Worked solution: a target Debye temperature among crystals that contain silicon

I search 10 crystals that contain silicon for a Debye temperature of 490.9 K, allowing 10.0 K. One candidate at a time, I compute the Debye temperature with MACE-MPA-0 in MACE 0.3.16. The mean atomic mass of each candidate is already known and listed below.

\begin{tabular}{lrr}
\hline
candidate & structure & mean atomic mass (u) \\
\hline
ZrTiCo4Si4 & C2/m & 49 \\
FeMoSi2 & P2\_1 & 52 \\
CoNi4Si10 & R-3m & 38 \\
CdCu2SiSeS3 & Cm & 55 \\
Co2NiRuSi8 & Cm & 42 \\
CoPd3Si2Ge2 & Pm & 72 \\
SrSiO3 & cubic perovskite & 33 \\
Ni7PdSi8 & Cm & 46 \\
HfSi4C5 & I-4 & 35 \\
CoNi2PdSi8 & Cm & 42 \\
\hline
\end{tabular}

In earlier results for crystals that contain silicon, the Debye temperature is mostly lower when the mean atomic mass is higher. This tells me which candidate to try.

For CoPd3Si2Ge2, my first candidate, I obtain 352.6 K. Since that falls short, I pick CdCu2SiSeS3, with the lower mean atomic mass of 55 u. Its result is 284.1 K. The value for CdCu2SiSeS3 moved the wrong way. The mean atomic mass is clearly not the only thing that counts, and I continue. Since that falls short, I pick CoNi4Si10, with the lower mean atomic mass of 38 u. Its result is 483.0 K. The result is within the tolerance, so this is the crystal I wanted.